Which of 9 crystals of space group P-3m1 has a Debye temperature of 229.77 K, within 20.00 K? To find out, I calculated the Debye temperature of the candidates one at a time with r2SCAN in the unnamed plane-wave code. For all candidates the mean atomic mass was already available, as follows:

<table>
<tr><th>candidate</th><th>mean atomic mass (u)</th></tr>
<tr><td>AlGa2InO6</td><td>37.7</td></tr>
<tr><td>Sc2InN3</td><td>41.1</td></tr>
<tr><td>TiNbN2</td><td>42.2</td></tr>
<tr><td>YSc2N3</td><td>36.8</td></tr>
<tr><td>Zr4Al2CN</td><td>55.6</td></tr>
<tr><td>AlCu2Ag</td><td>65.5</td></tr>
<tr><td>VWC2</td><td>64.7</td></tr>
<tr><td>BaCd2Sb2</td><td>121.1</td></tr>
<tr><td>MgCdSe2</td><td>73.7</td></tr>
</table>

Among crystals of space group P-3m1, a higher mean atomic mass has mostly gone together with a lower Debye temperature in earlier results, and this guided the search.

The first calculation, for YSc2N3, gave 776.92 K. Since this exceeds the target, I turned to a crystal with a higher mean atomic mass, namely BaCd2Sb2 (121.1 u), and obtained 185.49 K. To bring the value up, the next crystal needed a lower mean atomic mass. I took MgCdSe2, with 73.7 u, and the result was 242.61 K. This is the crystal I was looking for, so the search ends here.